The aim was to find the biaxial strain in the (010) plane for which the mean nearest-neighbour distance of Hf2TiWO8 (C2/m) equals 1.9907 Å within 0.0008 Å. All runs used PET-MAD-S 1.6 in UPET. Calculations are available only at the following settings: -0.8, 0, +0.8 and +1.6 %.

An initial calculation at +0.8 % yields 2.0008 Å. Because stretching a crystal usually moves its atoms apart, a value that is too high indicates on which side the target lies. The next run was therefore made at 0 % and yielded 1.9952 Å. A linear estimate from the last two results places the target near -0.64 %. At the closest available setting, -0.8 %, we obtain 1.9904 Å. This agrees with the target of 1.9907 Å within the tolerance, and the search ends after three runs.